The search seeks, among 11 crystals of space group Cm that contain tin, one with a density of 8.2 g/cm³ to within 0.2 g/cm³, calculating each candidate in turn with PBE in CP2K 2026.2.

Known values of mean atomic mass for the candidates are as follows.

```
candidate	mean atomic mass (u)
Ga2Ni3Sn2	79.0
Ba2Sr2Si5Sn3	78.9
SiSnC	52.9
Si5SnC6	27.6
In5Ag4AuSn2	120.0
Sc2Sn2Se5	80.2
ZnSnO2	54.0
Ga2Pd3Sn2	99.4
GeSnSb4Se8	93.6
Si10GeSn	39.3
Sc2GeSnO7	35.7
```

Earlier results for crystals of space group Cm that contain tin show that those with a higher mean atomic mass mostly have a higher density, which guides the choice of candidates.

The first calculation, of Ba2Sr2Si5Sn3, yields 4.5 g/cm³. Since the value is too low, Ga2Pd3Sn2 follows, with its higher mean atomic mass of 99.4 u. The result is 8.3 g/cm³. It is thus the crystal sought, found after two runs.